The question here is at which pressure the lattice parameter b of Ga2InAs3 (Imm2) reaches 12.271 Å, within 0.007 Å, and calculations with GFN1-xTB in tblite 0.8.0 are used to answer it. Runs are possible at no settings other than 0, 0.5, 1, 1.5 and 2 GPa, so the question can be answered only to within the spacing of this set.

The search opens with a run at 0 GPa, which gives 12.290 Å.

It is known that pressure usually shortens the lattice parameters. With the current value too high, this fixes the side on which the search must continue, and the run with 0.5 GPa returned 12.257 Å.

With 0 GPa and 0.5 GPa adjacent among the available settings and their results lying on opposite sides of 12.271 Å, no setting remains that could satisfy the tolerance. The nearest result, 12.257 Å, comes from 0.5 GPa. A linear estimate between the two suggests that the target would be met at about 0.29 GPa.